# The maximum zone-centre phonon frequency without LO shift of crystals of the Cu3Au type and the search for a wanted value

This section searches 15 crystals of the Cu3Au type for one with a maximum zone-centre phonon frequency without LO shift of 133.01 cm⁻¹, to within 8.00 cm⁻¹. Candidates are calculated one at a time with MACE-MPA-0 in MACE 0.3.16.

For each candidate, the volume per atom is already known from earlier calculations. These values are listed below.

| candidate | volume per atom (Å³) |
|---|---|
| Al3Rh | 14.364 |
| Al3Cu | 14.988 |
| TiAg3 | 17.904 |
| Fe3Pt | 13.085 |
| Cu3Pd | 12.917 |
| LaIn3 | 27.528 |
| Ta3Ni | 15.867 |
| Ni3Si | 10.771 |
| TiPt3 | 15.327 |
| InNi3 | 13.080 |
| Pt3Sn | 16.706 |
| Li3Pd | 15.027 |
| AlIn3 | 24.597 |
| Zr3Ag | 21.332 |
| VMn3 | 11.486 |

For crystals of the Cu3Au type, it is known from earlier results that the volume per atom and the maximum zone-centre phonon frequency without LO shift mostly move in opposite directions: those with a larger volume per atom tend to have a lower maximum zone-centre phonon frequency without LO shift. This served as a guide in choosing.

The first candidate is Fe3Pt, and its maximum zone-centre phonon frequency without LO shift comes out as 211.12 cm⁻¹. The value exceeds the target, and the search therefore moves to a larger volume per atom. For TiAg3, with a volume per atom of 17.904 Å³, the result is 142.16 cm⁻¹. As this is above the target, the next candidate is AlIn3, whose volume per atom of 24.597 Å³ is larger. Its calculation yields 137.97 cm⁻¹. With this result the search is complete: this crystal is the one that was looked for, and it took three runs to find it.